Calculations with PBE+D3(BJ)+U in VASP 6.6.1 were used to find the share of Mg replaced by Cd at which MgZnSe2 (P3m1) has a mean nearest-neighbour distance of 2.477 Å, within 0.001 Å. Runs can only be carried out at the following settings: 0, 33.3, 66.7 and 100 %.

A first run was made at 66.7 % and gave 2.484 Å. Too high a value was obtained, and one run does not show which way to go. A second run at 0 % gave 2.468 Å.

By a linear estimate through the last two runs, about 38 % would be needed. At 33.3 %, the nearest setting available, 2.476 Å was obtained. The tolerance is met by this value, so the search was concluded.